**Biaxial strain in the (0001) plane and the Fermi velocity of TiCu (WC type)**

Target: a Fermi velocity of 3.09 ×10⁵ m/s ± 0.02 ×10⁵ m/s for TiCu (WC type). Setting varied: biaxial strain in the (0001) plane. Method: WC in FLEUR. The structures had been relaxed with PBEsol before these calculations. Runs are available only at -2.4, -1.6, -0.8 and 0 %.

The search starts at 0 %, where the value is 2.90 ×10⁵ m/s. The starting run, at the edge of the range, returned a value below the target. This leaves settings on a single side. The run with -1.6 % follows and yields 3.14 ×10⁵ m/s.

The target lies between the results at -1.6 % and 0 %, so the next run is at -0.8 %, which gives 3.02 ×10⁵ m/s. No setting meets the target. The neighbours -1.6 % and -0.8 % bracket 3.09 ×10⁵ m/s without either falling within the tolerance. -1.6 % comes closest, at 3.14 ×10⁵ m/s, and linear interpolation places the target near -1.27 %.

The following table gives every run in the sequence in which it was carried out.

<table>
<tr><th>strain (%)</th><th>mean Fermi velocity (×10⁵ m/s)</th></tr>
<tr><td>0</td><td>2.90</td></tr>
<tr><td>-1.6</td><td>3.14</td></tr>
<tr><td>-0.8</td><td>3.02</td></tr>
</table>